Finding the thickness of a film with (0001) faces at which Ti (hcp) reaches a target mean nearest-neighbour distance

At which thickness of a film with (0001) faces does the mean nearest-neighbour distance of Ti (hcp) come to 2.71 Å, within 0.01 Å? This is determined with MACE-MPA-0 in MACE. Runs exist for 4.6, 9.3, 13.9 and 18.6 Å and for no other setting.

A first run at 13.9 Å gives 2.81 Å. The result is above the target. To find the direction, a second run is made at 9.3 Å, which gives 2.78 Å.

Right direction, but not far enough. The next run, at 4.6 Å, gives 2.71 Å. This is within tolerance of the target, and the search ends.